Among 14 lead-doped crystals, a crystal with a substitution energy of 1.50 eV, within 0.20 eV, was sought. The substitution energy was calculated for one candidate at a time with r2SCAN in the unnamed code.

Earlier calculations give the following values of the distance to the site's neighbours for the candidates.

```
candidate   crystal structure                      defect  mean distance to neighbours (Å)
Th2Sn3Bi3                R-3m  Pb-doped, cell of 32 atoms                            3.461
Al4Ga3P7                  R3m  Pb-doped, cell of 42 atoms                            2.667
Pd9Sn2Bi               P4/mmm  Pb-doped, cell of 24 atoms                            2.868
Y3InN4                 I4/mmm  Pb-doped, cell of 32 atoms                            2.526
ZrHfN2                    P-1  Pb-doped, cell of 32 atoms                            2.486
PdSe2                    Pa-3  Pb-doped, cell of 24 atoms                            2.979
Al3Ni2                  P-3m1  Pb-doped, cell of 30 atoms                            2.785
MgPt5P                 P4/mmm  Pb-doped, cell of 28 atoms                            2.873
In3AgP2Te2              P-4m2  Pb-doped, cell of 32 atoms                            2.862
HgS               zinc blende  Pb-doped, cell of 32 atoms                            2.810
La4InTe3               I4/mmm  Pb-doped, cell of 32 atoms                            3.270
InTe                rock salt  Pb-doped, cell of 32 atoms                            3.183
Ga4InCu3O8               Pmm2  Pb-doped, cell of 32 atoms                            2.204
Cs3Sb2Br9               P-3m1  Pb-doped, cell of 28 atoms                            2.930
```

Earlier results for lead-doped crystals show that those with a larger distance to the site's neighbours mostly have a lower substitution energy. This trend guided the choice of candidates. For Pb-doped HgS, the first candidate, the calculated substitution energy is -0.30 eV. The result is too low. The next candidate, Pb-doped Y3InN4, has a smaller distance to the site's neighbours (2.526 Å) and gives 1.56 eV. This crystal meets the criterion, and the search stops here.